Let us ask at what strain along [0001] under uniaxial stress the band gap of GdGa3O6 (R3) equals 4.581 eV, allowing a tolerance of 0.006 eV. The answer comes from calculations with HSE06, made in the unnamed code. Calculations are available only at the following settings: -2.4, -1.2, 0, +1.2 and +2.4 %.

We begin at 0 % and obtain 4.543 eV. Since the value is too low and a single run gives no direction, a further run follows at +2.4 %. It gives 4.420 eV.

By a linear estimate from the two latest runs the target lies at about -0.7 %, so the next run is made at -1.2 %, the nearest setting available. It gives 4.579 eV. This lies within the tolerance of the target, so the search ends after three runs.

The following table summarizes the runs just described, listed in the order in which they were made.

```
strain (%)  band gap (eV)
0                   4.543
2.4                 4.420
-1.2                4.579
```